Task: find the share of Au replaced by Co at which Au (fcc) has a density of states near the Fermi level of 0.379 states/eV per atom, give or take 0.020 states/eV per atom. Each run uses WC in FLEUR. The geometries come from an earlier relaxation with PBEsol. We can only run the calculations at 0, 3.7, 6.25 and 12.5 %.

Run one, at 12.5 %, returns 0.678 states/eV per atom. Starting at an extreme setting gave a value that was too high. Only one direction is now open. The next run uses 6.25 % and returns 0.477 states/eV per atom.

From the last two runs, a linear estimate gives roughly 3.2 %. The closest setting we can use is 3.7 %. There the value is 0.384 states/eV per atom. The result falls within the tolerance. No further runs are needed.